### Matching a desired volume per atom within crystals of four elements

This search goes through 12 crystals of four elements to find a volume per atom of 9.82 Å³ within 0.60 Å³. The calculations use PBEsol in VASP, one candidate at a time. The mean atomic mass of each candidate is already known and is listed below.

```
candidate    structure  mean atomic mass (u)
Li2Zn2PN           R3m                 31.60
Mg6As2PBr3         R32                 47.20
Co2NiPbO4         P2/m                 55.97
Sr2FeSnO6       P4/mmm                 44.58
Li2Sb2Te3O3         R3                 68.82
ScNbCd2O6       P4/mmm                 45.87
TiCdB2O6           R-3                 27.79
TaWSi2Ge2         P4mm                 94.37
AlInAg2Se4         I-4                 84.18
NbV2WS8           Imm2                 52.93
NaAgH2O2          Pma2                 27.48
GaIn4B3N8         P3m1                 42.09
```

Among crystals of four elements, a higher mean atomic mass mostly goes with a larger volume per atom. This is known from earlier results. We use it to choose the next candidate.

The first calculation, for AlInAg2Se4, gives 25.66 Å³. The result is above the target. A lower mean atomic mass is chosen next: NaAgH2O2, with 27.48 u, which gives 10.17 Å³. The target is met by NaAgH2O2, at 10.17 Å³. In total, two runs were made.